At which biaxial strain in the (0001) plane does the band gap of MoSeS (P3m1) come to 0.45 eV, within 0.02 eV? I answered this with LDA calculations in SIESTA 5.4.2. The structures used here had already been relaxed with PBE+D3(BJ). Runs can be done at -0.75, 0, +0.75 and +1.5 % and at no other setting.

The search began at 0 %, with a result of 0.59 eV. The value is too high, and one run alone does not show the direction. A second run at +1.5 % gave 0.31 eV. Drawing a straight line through the last two results, I expected the target near +0.75 %. The closest setting I could use was +0.75 %, which gave 0.44 eV. Since this lies within the tolerance, no further runs were needed. The search took three runs in total.